Using r2SCAN in the unnamed plane-wave code, I calculate the longitudinal speed of sound of 9 crystals of space group Amm2 one by one until one comes to 6.81 km/s, within 0.10 km/s. The table below lists the mean nearest-neighbour distance of each candidate, taken from earlier calculations.

| candidate | mean nearest-neighbour distance (Å) |
|---|---|
| In4SbAsP2 | 2.61 |
| V3Rh5 | 2.62 |
| Al4SiSnO10 | 1.82 |
| Ga4SbAsP2 | 2.42 |
| Sr2ZrTiO6 | 2.07 |
| Ta5Nb3N8 | 2.20 |
| MgZr4ZnO10 | 2.02 |
| In4As3P | 2.60 |
| GaIn3P4 | 2.46 |

For crystals of space group Amm2, a larger mean nearest-neighbour distance has mostly gone with a lower longitudinal speed of sound in earlier results, and this guides my choice.

1. For MgZr4ZnO10, the first candidate, I get a longitudinal speed of sound of 7.04 km/s.
2. I need a lower value, so I go to a crystal with a larger mean nearest-neighbour distance. For Sr2ZrTiO6, with 2.07 Å, I get 6.83 km/s.

This is the crystal I was after, which ends the search.